### Finding the pressure that gives Ga3AlAs4 (Amm2) a chosen maximum zone-centre phonon frequency without LO shift

What pressure brings the maximum zone-centre phonon frequency without LO shift of Ga3AlAs4 (Amm2) to 362 cm⁻¹? We accept anything within 2 cm⁻¹ and find it with PET-OMat-S calculations in UPET 0.3.1. The list of possible settings is short: 0, 2, 4, 6 and 8 GPa. Nothing outside that list can be run.

At 0 GPa, our first calculation comes out at 349 cm⁻¹. Starting at the edge of the available settings gave a value below what we want. Nothing lies past that edge, so the search can only continue inward, with 4 GPa. That run gives 374 cm⁻¹. Putting a straight line through the last two results puts the target at roughly 2.1 GPa. The closest setting is 2 GPa, and there we get 361 cm⁻¹. That is within the tolerance of the target, so the search ends here.